The aim was to find the share of Si replaced by Ge for which the Poisson's ratio of Si (diamond) equals 0.222 to within 0.003. To this end, Tersoff calculations were run with LAMMPS 22 Jul 2025. The accessible settings are restricted to 0, 25, 50, 75 and 100 %, and no runs are possible at any other value.

A first calculation was made at 0 %, yielding 0.275. A value above the target was obtained in the first run, which used a setting at one end of the range. The search is therefore continued on the one remaining side, with 50 %. The result is 0.230.

Although the change was in the right direction, it was insufficient. A run at 75 %, further on, yielded 0.213. No setting is found that meets the tolerance. The results for the neighbouring settings 50 % and 75 % enclose the target of 0.222 without reaching it closely enough. The best result, 0.230, is recorded for 50 %. Linear interpolation gives about 62 % as the point where the target would be met.